# Finding the strain along [001] under uniaxial stress that gives BeCdSi2As4 (I-4) the wanted volume per atom

For BeCdSi2As4 (I-4), we search for the strain along [001] under uniaxial stress that gives a volume per atom of 21.288 Å³, within 0.009 Å³. Each run uses HSE06 in the unnamed code. The workflow accepts only -2.25, -1.5, -0.75 and 0 % as settings, so the answer has to come from this list.

The first run, at 0 %, gives 21.344 Å³. So far the result is too high. We know that stretching a crystal usually gives it more volume, so the next run uses -1.5 % and gives 21.229 Å³. Fitting a straight line to the last two runs puts the target near -0.73 %. We take -0.75 %, the closest setting, which yields 21.285 Å³. That is within the tolerance, so no further runs are needed.